# Progress on adjusting share of Sb replaced by Bi to bring the density of VFeSb (half-Heusler) to a target value

At which share of Sb replaced by Bi does VFeSb (half-Heusler) reach a density of 9.117 g/cm³, within 0.100 g/cm³? We settle this with r2SCAN calculations done in VASP 6.6.1. Only the settings 0, 25, 50, 75 and 100 % are available for runs.

The first run, at 100 %, gives 10.243 g/cm³. The first run already used the setting at the end of the range, and its value came out too high. Only settings on one side remain, so the next run used 50 %, which gave 9.155 g/cm³. That meets the target of 9.117 g/cm³ within the tolerance, which ends the search after two runs.